# A mean nearest-neighbour distance target and a screen of crystals of three elements

Here the task is to pick, out of 12 crystals of three elements, one whose mean nearest-neighbour distance is 2.136 Å, within 0.030 Å. Each candidate is run separately with GFN1-xTB in tblite. The mean atomic mass is already known for every candidate, as listed below.

| candidate | mean atomic mass (u) |
|---|---|
| Ga5SbAs6 (P31m) | 76.66 |
| Al5Ga2As7 (C2) | 57.06 |
| Ti4MoC5 (R-3m) | 34.75 |
| Zr3HfSe8 (C222) | 90.33 |
| Al5InP6 (Cm) | 36.30 |
| Ga7As5P2 (R3m) | 66.04 |
| TiGa2O5 (C2/c) | 33.41 |
| Cu3AgBr4 (P-43m) | 77.27 |
| Si3Ge2C3 (P3m1) | 33.19 |
| In4AsP3 (P-4m2) | 78.39 |
| Si2GeN4 (P2_1/m) | 26.40 |
| InB3P4 (R3m) | 33.89 |

Going by earlier results for crystals of three elements, those with a higher mean atomic mass mostly have a larger mean nearest-neighbour distance. This guides which one to try. Starting with In4AsP3, the result is 2.589 Å. That is too high, so a crystal with a lower mean atomic mass comes next: Ti4MoC5, whose mean atomic mass is 34.75 u. It gives 2.142 Å. Close enough: this is the crystal that was wanted.